The volume per atom of SrCaRu2O6 (Imm2) should reach 12.196 Å³, within 0.007 Å³. The strain along [100] under uniaxial stress needed for this is found from SevenNet-l3i5 calculations in SevenNet. Calculations are available only at the following settings: -1.5, -0.75, 0, +0.75 and +1.5 %.

The search begins at 0 %, with a result of 12.232 Å³.

The result is too high, and because stretching a crystal usually gives it more volume, the next setting is -0.75 %. It yields 12.197 Å³.

This is within the tolerance, which ends the search after two runs.